Band gap of crystals that contain selenium: search for a target value

Among 11 crystals that contain selenium, one with a band gap of 1.921 eV, to within 0.030 eV, is sought. Each candidate is calculated in turn with PBE0@PBE in GPAW. Geometries were taken from a prior relaxation with PBE+D3(BJ). The candidates and their known mean atomic masses are:

| candidate | mean atomic mass (u) |
|---|---|
| Al2GaIn3Se3S3 (Cm) | 66.77 |
| Sn3Se4S2 (C2/m) | 81.79 |
| SeS (C2) | 55.52 |
| Ga6SeS5 (Cm) | 54.80 |
| WSeS (P-3m1) | 98.29 |
| In4Se3S (Pm) | 91.03 |
| AlInSe2 (Cm) | 74.94 |
| Sn4Se3S5 (Cm) | 72.67 |
| W4Se5S3 (Cm) | 102.20 |
| MgIn2Se4 (I-42d) | 81.40 |
| WMoSe4 (Pmma) | 99.28 |

Earlier data on crystals that contain selenium show that the band gap is mostly smaller where the mean atomic mass is higher. This holds for crystals that contain selenium and directs the search. The first candidate is MgIn2Se4, with a band gap of 2.429 eV. The result exceeds the target. W4Se5S3, whose mean atomic mass is higher at 102.20 u, follows and gives 1.914 eV. This crystal satisfies the target, and no further candidates are needed.